Among 9 crystals that contain aluminium, one with an electron mean free path at 300 K within 0.5 nm of 8.4 nm is sought. Calculations with PBEsol in the unnamed code are run for one candidate at a time.

Earlier calculations give the Drude plasma energy for every candidate, as listed here.

| candidate | Drude plasma energy (eV) |
|---|---|
| TaAlCoNi (P4mm) | 4.83 |
| Ti2AlN (R3m) | 3.71 |
| HfTaAl4 (F-43m) | 4.20 |
| Al2Au (antifluorite) | 7.61 |
| AlCuRh2 (P4/mmm) | 4.79 |
| AlAg5 (P-62m) | 7.53 |
| TiAl (Pmma) | 3.70 |
| La3AlN (Pm-3m) | 3.78 |
| AlCu2Pt (I-4m2) | 6.89 |

For crystals that contain aluminium, earlier results suggest that the electron mean free path at 300 K is mostly longer where the Drude plasma energy is higher. Candidates are chosen with this in mind.

A first calculation for La3AlN yields an electron mean free path at 300 K of 5.8 nm. Too low. The search turns to HfTaAl4, whose Drude plasma energy of 4.20 eV is higher, and finds 8.7 nm. With this result, the search has found its crystal.